# Target density of Ba2In2O5 (Ima2) by varying the share of Ba replaced by Sr

At which share of Ba replaced by Sr does the density of Ba2In2O5 (Ima2) reach 5.55 g/cm³, within 0.03 g/cm³? Calculations with SevenNet-0 in SevenNet 0.13.0 answer this. Runs are available only at 0, 25, 50, 75 and 100 %.

First result: 6.08 g/cm³, at 0 %. Since the first run was already at an end of the range and came out too high, all remaining settings lie on one side. 25 % is next and gives 5.95 g/cm³. Still short of the target after the last step, we go further to 50 %, which yields 5.81 g/cm³. A linear estimate from the last two runs puts the target at about 96 %, so we run the closest setting, 100 %, and get 5.54 g/cm³. The target, 5.55 g/cm³, is met within tolerance, and the search ends.